This brief looks among 10 films that contain tellurium for one with an electron affinity of 3.0 eV, with a tolerance of 0.1 eV. Runs use HSE06 in VASP, one candidate at a time. The geometries come from an earlier relaxation with r2SCAN.

For each candidate, the band gap is already known from earlier calculations:

| candidate | crystal structure | film | band gap (eV) |
|---|---|---|---|
| SnPb4Te5(11-20) | R-3m | 4.5 Å | 1.55 |
| Pb3TeSe2(010) | C2/c | 19.8 Å | 0.83 |
| SnPbTe2(110) | P4/mmm | 6.4 Å | 1.25 |
| Cs2TeCl6(111) | Fm-3m | 18.1 Å | 3.56 |
| TiRuTe(110) | half-Heusler | 10.7 Å | 0.88 |
| Hg5TeSe4(100) | I-4m2 | 4.4 Å | 1.75 |
| Ge2Sb2Te5(010) | Cm | 6.0 Å | 1.04 |
| Sn3TeSeS(11-20) | P3m1 | 6.4 Å | 0.79 |
| Sn3Te2Se(11-20) | P-3m1 | 8.7 Å | 1.07 |
| Mg2Cd3Te5(11-20) | R3m | 6.9 Å | 2.58 |

Earlier results for films that contain tellurium show that those with a larger band gap mostly have a smaller electron affinity. I use this to guide the choice. First, SnPbTe2(110): 3.2 eV. Above the target, so the next candidate should have a larger band gap. Hg5TeSe4(100), at 1.75 eV, gives 3.9 eV. For Hg5TeSe4(100), the value went the wrong way, which shows that the band gap is only part of the picture. The next candidate, Cs2TeCl6(111), has a larger band gap of 3.56 eV, chosen because the last result was too high. Its result is 3.1 eV. It matches the target of 3.0 eV, and I stop after three runs.